Screening films with (110) faces that contain selenium for a target ionisation energy

The aim is to find which of 9 films with (110) faces that contain selenium has an ionisation energy of 6.319 eV, within 0.050 eV. The ionisation energy is calculated with LDA in GPAW, one candidate at a time. The crystal structures were relaxed beforehand with PBE. Each candidate's band gap, as obtained in earlier calculations, is given in the table.

\begin{tabular}{lrrr}
\hline
candidate & crystal structure & film & band gap (eV) \\
\hline
GaCuSe2(110) & I-42d & 6.0 Å & 0.755 \\
SiSe2(110) & I-42d & 8.5 Å & 1.797 \\
Hg3TeSe2(110) & – & 7 Å, Se at the surface & 0.480 \\
InCuSe2(110) & I-42d & 4.1 Å & 1.113 \\
ZnSe(110) & zinc blende & 14.2 Å & 1.385 \\
Si5Se2S8(110) & – & 10 Å, Se at the surface & 2.032 \\
Pb5Se3S2(110) & C2/m & 12.3 Å & 0.804 \\
Pb2SeS(110) & P4mm & 18.4 Å & 0.869 \\
AlCuSe2(110) & I-42d & 10.0 Å & 1.220 \\
\hline
\end{tabular}

The choice is guided by earlier results for films with (110) faces that contain selenium: where the band gap is larger, the ionisation energy is mostly higher as well. We start with Pb2SeS(110), which gives 4.824 eV. The result is too low. Next is SiSe2(110), whose band gap is larger (1.797 eV), giving 6.345 eV. At 6.345 eV, SiSe2(110) reaches the target of 6.319 eV. In total, two runs were needed.